### Picking out a crystal with the right band gap from crystals of space group C2/m that contain oxygen

Among 12 crystals of space group C2/m that contain oxygen, we look for one whose band gap comes to 1.17 eV, allowing 0.10 eV either way. We calculate the band gap with LDA in CP2K 2026.2, one crystal at a time. Before these calculations, the crystal structures had been relaxed with PBE. To guide the search, we can use the mean atomic mass, which is known for all candidates. Here it is:

```
candidate   mean atomic mass (u)
Y2Si2O7                     31.5
ScAlO3                      24.0
ScInO3                      41.6
LaScO3                      46.4
ScGaO3                      32.5
LaInCu2O4                   55.6
CuAgO2                      50.9
Mg2Al3GaO8                  23.4
TiO2                        26.6
GaInO3                      46.5
Zn2As2O7                    35.7
MgSiO3                      20.1
```

Let us use what is already known about crystals of space group C2/m that contain oxygen. For these crystals, earlier results show that a higher mean atomic mass mostly comes with a smaller band gap, and this helps us decide which candidate to try. The first candidate is ScInO3. Its band gap comes out as 2.72 eV. Since the value exceeds the target, the next candidate should have a higher mean atomic mass. The calculation for LaInCu2O4, whose mean atomic mass is 55.6 u, gives 0.92 eV. The last two results define a straight line, and that line meets the target at a mean atomic mass of about 53.7 u. Of the remaining candidates, CuAgO2, with 50.9 u, is the best match. It gives 0.00 eV. The result for CuAgO2 does not follow the rule of thumb and moves away from the target. So we should not rely on the mean atomic mass alone. The search continues. Since the value is too low, a crystal with a lower mean atomic mass is chosen next. This is LaScO3, with 46.4 u, and it gives 3.60 eV. From a straight line through the two most recent results, we aim for a mean atomic mass of about 49.4 u. The nearest candidate left is GaInO3, at 46.5 u, and the calculation gives 1.22 eV. This falls within the tolerance, so the search is complete after five runs, and this crystal is our answer.